We want to find, among 8 films with (0001) faces, one with a work function of 4.05 eV (within 0.09 eV). Each candidate is calculated in turn using PBE in SIESTA 5.4.2.

Earlier calculations give the mean nearest-neighbour distance for every candidate, listed below.

| candidate | crystal structure | film | mean nearest-neighbour distance (Å) |
|---|---|---|---|
| Ag(0001) | – | 7 Å, Ag at the surface | 2.8521 |
| Re(0001) | P6_3/mmc | 6.7 Å | 2.7026 |
| TiTa(0001) | – | 9 Å, Ta at the surface | 2.8773 |
| Ni3S2(0001) | R32 | 9.3 Å | 2.2327 |
| La3Y(0001) | – | 9 Å, La at the surface | 3.6561 |
| Sn3F(0001) | – | 12 Å, H-capped, F at the surface | 2.4216 |
| ScZn2Cd(0001) | – | 7 Å, Zn at the surface | 2.8982 |
| Lu(0001) | hcp | 16.4 Å | 3.3679 |

For films with (0001) faces, earlier results show that those with a larger mean nearest-neighbour distance mostly have a smaller work function. That helps decide which candidate to try next.

I started with ScZn2Cd(0001), whose work function comes out as 2.87 eV.

This is too low. Going to a smaller mean nearest-neighbour distance leads to Re(0001), at 2.7026 Å, which gives 4.88 eV.

A straight line through the last two results puts the target at a mean nearest-neighbour distance of about 2.7834 Å. Of the remaining candidates, Ag(0001) is closest, at 2.8521 Å, and it gives 4.53 eV.

This is too high. Going to a larger mean nearest-neighbour distance leads to TiTa(0001), at 2.8773 Å, which gives 4.51 eV.

So the search stops here without a hit. From what we have computed and the rule we followed, the mean nearest-neighbour distance of the wanted crystal should lie between 2.8773 Å and 2.8982 Å. None of the remaining untried candidates lies there, and the nearest value we found was 4.51 eV, for TiTa(0001).